The task was to find, among 12 crystals of space group P3m1, one whose maximum zone-centre phonon frequency without LO shift was 593.1 cm⁻¹ within 20.0 cm⁻¹. Candidates were calculated one at a time with PET-OMAD-S in UPET 0.3.1.

The table below lists the bulk modulus of each candidate from earlier calculations.

| candidate | bulk modulus (GPa) |
|---|---|
| Al4SbAs3 | 62 |
| AlB5Sb6 | 87 |
| GaInAsN | 88 |
| Ti2VCN2 | 276 |
| In3SbPN | 63 |
| Ga2InAs3 | 59 |
| Al2Ga4P3N3 | 113 |
| ScGaInN3 | 194 |
| NbVCN | 291 |
| Be3Cd3Se5S | 61 |
| Mg2Hg2SeS3 | 54 |
| Cu2AuI3 | 46 |

Among crystals of space group P3m1, earlier results had shown that the maximum zone-centre phonon frequency without LO shift was mostly higher where the bulk modulus was higher. We used this to pick candidates.

For the first candidate, In3SbPN, the maximum zone-centre phonon frequency without LO shift came out as 507.0 cm⁻¹. To bring the value up, we picked Al2Ga4P3N3, with a higher bulk modulus of 113 GPa, and obtained 684.4 cm⁻¹. A linear estimate from the last two results gave a bulk modulus of about 87 GPa. The closest remaining candidate was AlB5Sb6 (87 GPa), which gave 593.3 cm⁻¹. It met the target of 593.1 cm⁻¹, so no further crystals were examined.